A mean nearest-neighbour distance of 2.58 Å, to within 0.02 Å, is sought among 16 crystals that contain oxygen. Each candidate in turn is calculated with PBEsol in the unnamed plane-wave code.

Known values of mean atomic mass for the candidates are as follows.

| candidate | structure | mean atomic mass (u) |
|---|---|---|
| TaAgO3 | R-3c | 67.4 |
| BaSrZrSnO6 | F-43m | 53.1 |
| WO | Pm-3m | 99.9 |
| MgCd2TeO6 | Fm-3m | 47.3 |
| Ba3Ti2SnO9 | Cmmm | 51.4 |
| VMnO4 | Cmmm | 28.3 |
| TaVO4 | Cmc2_1 | 49.3 |
| La3Mo2N3O4 | I-4m2 | 59.6 |
| Li5In3O4 | Cm | 36.9 |
| SiO2 | Pna2_1 | 20.0 |
| SrPb3O4 | Pm-3m | 96.7 |
| CdO | P4_2/mnm | 64.2 |
| Ba2SiGeO6 | Fm-3m | 47.1 |
| ZnSiO3 | Ibam | 28.3 |
| LaScTa2O8 | C222 | 56.1 |
| Zr4SO7 | Pmm2 | 42.4 |

The choice is guided by earlier results for crystals that contain oxygen: within that group, those with a higher mean atomic mass mostly show a larger mean nearest-neighbour distance. The first calculation, for CdO, yields 2.16 Å. The value is too low. A crystal with a higher mean atomic mass is taken next, SrPb3O4 (96.7 u), and gives 2.58 Å. Being within the tolerance, this crystal satisfies the search, and no further candidates are examined.